**Screening crystals that contain oxygen for a target maximum zone-centre phonon frequency without LO shift**

This search goes through 8 crystals that contain oxygen one at a time, calculating the maximum zone-centre phonon frequency without LO shift with PBE in VASP, until one reaches 673.3 cm⁻¹ within 20.0 cm⁻¹. Values of mean nearest-neighbour distance already calculated for the candidates:

\begin{tabular}{lrr}
\hline
candidate & structure & mean nearest-neighbour distance (Å) \\
\hline
Ca2GeO4 & Pbam & 2.06 \\
BaPbSO6 & F-43m & 1.90 \\
GeO2 & Fd-3m & 1.73 \\
BaSrSnPbO6 & P3m1 & 2.21 \\
Na2LiCo3O6 & C2/m & 2.01 \\
Mg3N2O8 & P2\_1/c & 1.53 \\
LiPbBO4 & I-4 & 1.65 \\
Zr2HfTiO8 & Cmmm & 2.04 \\
\hline
\end{tabular}

The choice is steered by earlier results for crystals that contain oxygen, in which mean nearest-neighbour distance and maximum zone-centre phonon frequency without LO shift mostly move in opposite directions, a larger mean nearest-neighbour distance going with a lower maximum zone-centre phonon frequency without LO shift.

1. First up is LiPbBO4, which gives 876.6 cm⁻¹.
2. Since that is too high, BaPbSO6 is run next for its larger mean nearest-neighbour distance (1.90 Å). It gives 722.7 cm⁻¹.
3. By a linear estimate the target sits at a mean nearest-neighbour distance of about 1.98 Å, so the next candidate is Na2LiCo3O6, with 2.01 Å, the nearest of those left. Result: 578.6 cm⁻¹.

Left the search there after three runs. On present results and the search rule, the wanted mean nearest-neighbour distance lies between 1.90 Å and 2.01 Å, but no candidate left untried comes within those bounds. The nearest miss was BaPbSO6 at 722.7 cm⁻¹.